Calculations with GFN1-xTB, carried out in tblite, are used to find the strain along [001] under uniaxial stress that brings the maximum zone-centre phonon frequency without LO shift of SiGe2Sn (P-4m2) to 323.95 cm⁻¹, within 0.60 cm⁻¹. Of all possible settings, only 0, +1.2, +2.4 and +3.6 % are covered by calculations.

The search begins at +3.6 %, with a result of 322.16 cm⁻¹. Too low a value at the very first setting, which lies at one end of the range, leaves settings on one side only. Of these, +2.4 % is tried next and gives 325.38 cm⁻¹. The target of 323.95 cm⁻¹ lies between the results for the neighbouring settings +2.4 % and +3.6 %, but neither result is within the tolerance. The closest is +2.4 %, with 325.38 cm⁻¹. A straight line between the two results reaches the target at about +2.9 %.